Search over pressure for La2H2C (I-4m2). Goal: density 4.56 g/cm³ ± 0.05 g/cm³. Each run uses SevenNet-l3i5+D3(BJ) in SevenNet. Runs are available only at 0, 2, 4, 6 and 8 GPa.

The first run, at 0 GPa, gives 3.69 g/cm³.

The result so far is too low, and pressure raises the density. This points to 2 GPa, which gives 4.05 g/cm³.

By a linear estimate the target lies at about 4.8 GPa. The next run is at the nearest available setting, 4 GPa: 4.29 g/cm³.

The last two runs, joined by a straight line, put the target near 6.2 GPa. The run at 6 GPa, the closest setting available, gives 4.56 g/cm³.

This is within tolerance. The search ends.